I search for the strain along [1-100] under uniaxial stress that gives ZrCo6SiGe5 (P-6m2) a volume per atom of 12.756 Å³ (tolerance 0.005 Å³), calculating with PBEsol in GPAW 26.7.0. The settings available to me are 0, +0.5, +1 and +1.5 %, and no others.

Run 1, at 0 %, gives 12.645 Å³.
The value so far is too low. Since stretching a crystal usually gives it more volume, I moved to +1 %, which gives 12.717 Å³.
Drawing a straight line through the last two results, I expect the target near +1.54 %. I run the closest setting, +1.5 %, and get 12.754 Å³.
The result matches the target of 12.756 Å³ closely enough, so I end the search.